Goal for Mo4Se7S (Cm): find the pressure that gives a band gap of 0.54 eV, to within 0.01 eV. Runs are done in VASP at the PBE+D3(BJ) level. The available settings are 0, 1, 2, 3 and 4 GPa, and no others can be run.

The first setting tried is 0 GPa, which gives 0.71 eV. First run used the outermost setting, and the value was too high. That leaves settings on one side only. Next: 1 GPa, which gives 0.64 eV. On a linear estimate the target lies at about 2.4 GPa. The closest setting that can be run is 2 GPa: 0.58 eV. Straight-line estimate: 2.7 GPa. The run at 3 GPa, nearest to it, yields 0.53 eV. Close enough to 0.54 eV. Stopped after four runs.